### Locating the biaxial strain in the (110) plane at which LiH2N (I-4) attains a required volume per atom

Using the unnamed code with r2SCAN, we determined which biaxial strain in the (110) plane brings the volume per atom of LiH2N (I-4) to 7.513 Å³, allowing a deviation of 0.020 Å³. Runs are available at -4.5, -3, -1.5 and 0 % and at no other settings.

Starting at 0 %, we obtain 7.822 Å³. Given that stretching a crystal usually gives it more volume, and that the value found so far is too high, the search continues at -3 %. The result there is 7.500 Å³. With the target of 7.513 Å³ now matched within the tolerance, the search ends after two runs. Exactly 7.513 Å³ would be expected near -2.88 %, as estimated by interpolation between the runs.